We want to find, among 8 crystals of space group Imm2, one whose transverse speed of sound is 2.592 km/s to within 0.090 km/s. Each candidate is calculated in turn with PBEsol in the unnamed code.

The mean atomic mass of each candidate is already known and is listed below.

| candidate | mean atomic mass (u) |
|---|---|
| In5SbAs4 | 99.55 |
| YSc3InN5 | 40.86 |
| Al3AsP2 | 36.30 |
| ZrV2CN2 | 38.86 |
| AlGaInP3 | 50.74 |
| Be4HgSe4S | 58.46 |
| In3AsP2 | 80.22 |
| Ga3AsP2 | 57.67 |

The choice is guided by a trend seen in earlier results for crystals of space group Imm2: a higher mean atomic mass mostly comes with a lower transverse speed of sound.

We begin with YSc3InN5, which gives 4.810 km/s.

This is too high, so we turn to a crystal with a higher mean atomic mass: In3AsP2, with 80.22 u. It gives 2.446 km/s.

That falls short, so a crystal with a lower mean atomic mass is next. For Be4HgSe4S, with a mean atomic mass of 58.46 u, we find 2.792 km/s.

A search of this kind can end without a result, and this one did. The rule that steered the search, together with the values already obtained, places the wanted mean atomic mass between 58.46 u and 80.22 u. None of the remaining candidates lies in that interval, and the closest result, 2.446 km/s, belonged to In3AsP2.